Calculations with PBEsol in VASP are used to find the biaxial strain in the (100) plane that brings the mean nearest-neighbour distance of AlGa2InP4 (Amm2) to 2.3648 Å, within 0.0020 Å. Calculations can be done at -3, -2, -1 and 0 % and at no other setting.

The first value, obtained at 0 %, is 2.3793 Å.

It is known that stretching a crystal usually moves its atoms apart. With the current value too high, the search continues at -1 %, which yields 2.3659 Å.

The run at -1 % gives 2.3659 Å, which meets the target. The search took two runs.